### Locating a prescribed effective electron mass within a set of crystals of three elements

The question is which of 11 crystals of three elements has an effective electron mass of 0.093 mₑ, to within 0.020 mₑ. Candidates are calculated one after the other with AM05 in VASP. Before these calculations, all structures had been relaxed with PBEsol.

The starting point is the minimum direct gap of each candidate, taken from earlier calculations. The table lists them.

| candidate | minimum direct gap (eV) |
|---|---|
| SrHfO3 (P4mm) | 3.992 |
| Si5GeN8 (Pm) | 4.131 |
| Cd4TeS3 (Cm) | 0.477 |
| CsKSe (half-Heusler) | 2.502 |
| Al2GaF9 (P4/mmm) | 5.882 |
| HfSiC2 (P6_3mc) | 1.050 |
| ScAl2N3 (P3m1) | 2.965 |
| Si5GeN8 (Cc) | 4.224 |
| Ge3N2O3 (Cmc2_1) | 1.474 |
| SnSiO4 (I4_1md) | 2.470 |
| Hf3Si3N8 (R3) | 2.734 |

Among crystals of three elements, the minimum direct gap and the effective electron mass mostly rise together, according to earlier results. The search uses this relation.

1. The calculation begins with Hf3Si3N8 and yields 1.009 mₑ.
2. Since the result is too high, a candidate with a smaller minimum direct gap is chosen. Cd4TeS3 has a minimum direct gap of 0.477 eV and gives 0.101 mₑ.

With this result the sought crystal is found. The search is complete.